The aim is to find the pressure at which WB (Cmcm) has a density of 16.185 g/cm³ (within 0.050 g/cm³), using PET-MAD-S 1.6 calculations carried out with UPET. Runs are restricted to 0, 5, 10 and 20 GPa.

A value of 15.616 g/cm³ is obtained in the first run, at 0 GPa. Given that pressure raises the density, and that the value so far is too low, the next setting is 10 GPa. It gives 16.161 g/cm³. That is close enough to 16.185 g/cm³, and the search concludes after two runs.